A survey of crystals of four elements for a chosen Young's modulus

Calculations with SevenNet at the SevenNet-l3i5 level are applied to 11 crystals of four elements, one at a time, to find a crystal whose Young's modulus is 44.49 GPa within 6.00 GPa. As a starting point, the volume per atom of every candidate is available from earlier calculations, and these values are given in the following table.

| candidate | structure | volume per atom (Å³) |
|---|---|---|
| HfNiIrSi2 | Cccm | 14.705 |
| HfCrCN | R3m | 10.537 |
| MgCd5Se3S3 | P3m1 | 27.538 |
| SiGeSnN4 | Pm | 13.207 |
| PdPt2RuSi4 | Pm | 15.033 |
| Al2CdGeO6 | R3 | 10.017 |
| Al6CoNi3Ru2 | Cmmm | 12.556 |
| Ca2LaRuO6 | R-3 | 14.408 |
| Co2NiRuSi8 | P2/m | 13.453 |
| Mn3FeCo4P4 | Pm | 11.203 |
| K2NbSbO6 | Amm2 | 13.255 |

The choice of candidates was guided by earlier results for crystals of four elements, in which a larger volume per atom is mostly accompanied by a lower Young's modulus.

Beginning with Al2CdGeO6, one obtains a Young's modulus of 227.95 GPa. Too high a result leads next to MgCd5Se3S3, whose volume per atom of 27.538 Å³ is larger, and the calculation gives 41.89 GPa. After two runs, MgCd5Se3S3 is found to meet the target, with 41.89 GPa.